For W2MoO9 (Cmmm), which biaxial strain in the (010) plane gives a mean nearest-neighbour distance of 1.8823 Å, to within 0.0030 Å? Calculations with PBEsol, run in VASP, will tell us. The runs are restricted to -4.5, -3, -1.5 and 0 %, and no other settings can be used.

We start at 0 %, which gives 1.9006 Å. The current value is too high, and stretching a crystal usually moves its atoms apart. This points towards -1.5 %, where the result is 1.8831 Å. As this falls within the tolerance, we stop the search, having made two runs in total.